## Finding the share of Ni replaced by Zn that gives TiNi4SiO8 (F-43m) a chosen formation energy

For TiNi4SiO8 (F-43m), the goal is a formation energy of -1.72 eV/atom, with a tolerance of 0.02 eV/atom. The setting to vary is the share of Ni replaced by Zn, and each run is a PBEsol calculation in Quantum ESPRESSO 7.5. The available runs cover 0, 25, 50, 75 and 100 % and nothing in between.

A first run at 0 % returns -1.61 eV/atom. An extreme setting was tried first, and the result was too high. The settings on the far side of it do not exist, so the search turns to 25 %. This run gives -1.72 eV/atom. With -1.72 eV/atom at 25 %, the target is reached, after two runs.